**Tuning the density of Ga4TeSe3 (P3m1) by biaxial strain in the (0001) plane**

Which biaxial strain in the (0001) plane gives Ga4TeSe3 (P3m1) a density of 5.334 g/cm³, within 0.010 g/cm³? Runs with PET-MAD-S 1.6+D3(BJ) in UPET 0.3.1 settle it. Calculations can be done at -3, -2, -1 and 0 % and at no other setting.

At −3 % the result is 5.416 g/cm³. The current value is too high. It is known that stretching a crystal usually lowers its density. This points to −2 %, and the run there gives 5.332 g/cm³. The result lies within the tolerance, so no further run is needed. An interpolation between the runs gives about −2.02 % for exactly 5.334 g/cm³.